The task is to identify which of 15 crystals of three elements has a volume per atom within 0.60 Å³ of 11.49 Å³, calculating the volume per atom with PBE in VASP for one candidate at a time. Already available is the mean atomic mass of every candidate, as shown below.

```json
[
  {"candidate": "BaSb2O6 (P-31m)", "mean atomic mass (u)": 53.0},
  {"candidate": "SrNi2P4 (Fddd)", "mean atomic mass (u)": 47.0},
  {"candidate": "Ga2TeS (R-3m)", "mean atomic mass (u)": 74.8},
  {"candidate": "CdZnS2 (Pmmn)", "mean atomic mass (u)": 60.5},
  {"candidate": "ScAlO3 (P3m1)", "mean atomic mass (u)": 24.0},
  {"candidate": "Zn2PCl (P-4m2)", "mean atomic mass (u)": 49.3},
  {"candidate": "AgAuPb2 (Heusler)", "mean atomic mass (u)": 179.8},
  {"candidate": "Sr3Zr2O7 (I4/mmm)", "mean atomic mass (u)": 46.4},
  {"candidate": "Nd2Al5Co3 (Ibam)", "mean atomic mass (u)": 60.0},
  {"candidate": "Tb3MnB7 (Cmcm)", "mean atomic mass (u)": 55.2},
  {"candidate": "BiAsO4 (P-4m2)", "mean atomic mass (u)": 58.0},
  {"candidate": "TiMnO4 (Cmmm)", "mean atomic mass (u)": 27.8},
  {"candidate": "Lu2InCo2 (P4/mbm)", "mean atomic mass (u)": 116.5},
  {"candidate": "CsMgBr3 (P6_3/mmc)", "mean atomic mass (u)": 79.4},
  {"candidate": "Fe2Co3Ag3 (P4mm)", "mean atomic mass (u)": 76.5}
]
```

The search draws on a trend seen earlier for crystals of three elements: a higher mean atomic mass mostly comes with a larger volume per atom.

First, Lu2InCo2 is calculated. Its volume per atom is 18.89 Å³.

Above target, so the search moves to Ga2TeS, with a lower mean atomic mass (74.8 u), and obtains 22.09 Å³.

For Ga2TeS, the rule of thumb fails: the result moved away from the target. The mean atomic mass alone does not settle the matter, so the search goes on. To bring the value down, ScAlO3 is chosen for its lower mean atomic mass of 24.0 u. It yields 11.76 Å³.

This value matches the target of 11.49 Å³ within the tolerance, so the search ends with this crystal.